The aim was to find the biaxial strain in the (0001) plane for which CdZnS2 (P3m1) has a mean nearest-neighbour distance of 2.4263 Å, to a tolerance of 0.0020 Å. Calculations were carried out with PBE in GPAW 26.7.0. Runs are available at -2.4, -1.2, 0, +1.2 and +2.4 % and at no other settings.

The first run was performed at 0 % and gave 2.4094 Å.

The current result was too low, and given that stretching a crystal usually moves its atoms apart, the appropriate next setting was +1.2 %. This run returned 2.4185 Å.

A linear estimate based on the last two runs places the target near +2.2 %. We therefore calculated at +2.4 %, the closest available setting, and obtained 2.4276 Å.

With this value inside the tolerance, the search was concluded.